## Target density for NaNO2 (Imm2), varying the share of N replaced by P

The question is at which share of N replaced by P the density of NaNO2 (Imm2) comes to 2.15 g/cm³, within 0.01 g/cm³. It is settled by PBEsol calculations run in GPAW. We can run at 0, 33.3, 66.7 and 100 %, nothing in between.

The first run, at 66.7 %, gives 2.25 g/cm³.

Too high. With one point the direction is unknown, so the next run is at 0 %, giving 2.16 g/cm³. Target reached within the tolerance after two runs, so no further runs are needed.